You vary the share of Te replaced by Se for Cd3HgTe3S (R3m) until its volume per atom comes to 27.9 Å³ within 0.2 Å³. The calculations run in UPET with PET-OMat-S+D3(BJ). You can run the calculation only at 0, 33.3, 66.7 and 100 %.

The first run, at 0 %, gives 32.1 Å³.

The first value is too high, and the setting behind it already lies at the edge of the range. The remaining candidates all lie on one side, and 33.3 % comes next. It yields 30.7 Å³.

Drawing a straight line through the last two results puts the target near 100 %. The run at 100 %, the nearest setting, gives 28.0 Å³.

The value is within the tolerance, and the search ends after three runs.

The table below lists every run described above, in the order in which they were made.

```
share replaced (%)  volume per atom (Å³)
0                                   32.1
33.3                                30.7
100                                 28.0
```